Searching over the strain along [001] under uniaxial stress for a wanted volume per atom of AgNbO3 (Cmcm)

Which strain along [001] under uniaxial stress gives AgNbO3 (Cmcm) a volume per atom of 11.933 Å³? A result within 0.006 Å³ counts as a hit. Runs are made with PET-OMAD-S in UPET. The runs are limited to -1, -0.5, 0, +0.5 and +1 %.

At +0.5 %, the first run gives 11.951 Å³.

The result so far is too high. We know that stretching a crystal usually gives it more volume. So the next run uses 0 %. It gives 11.922 Å³. Here the target of 11.933 Å³ lies between two neighbouring settings, 0 % and +0.5 %. Neither of their results is within the tolerance. Of the two, 0 % comes closest, at 11.922 Å³. Interpolating linearly, the target would be met at about +0.19 %.